**Dependence of the lattice parameter a of TiSe3 (P2_1/m) on share of Se replaced by Te**

This section determines, by rev-vdW-DF2 calculations in VASP, the share of Se replaced by Te for which the lattice parameter a of TiSe3 (P2_1/m) is 5.78 Å, within 0.03 Å. Runs are restricted to the settings 0, 33.3, 50, 83.3 and 100 %.

The initial run is made at 50 % and gives 5.57 Å. The result falls short of the target, but one run does not indicate the direction of change. A second run at 33.3 % gives 5.48 Å. A straight line through the last two runs reaches the target at about 89 %. The nearest available setting, 83.3 %, gives 5.78 Å. As this is within the tolerance of the target value, no further runs were made. The search required three runs.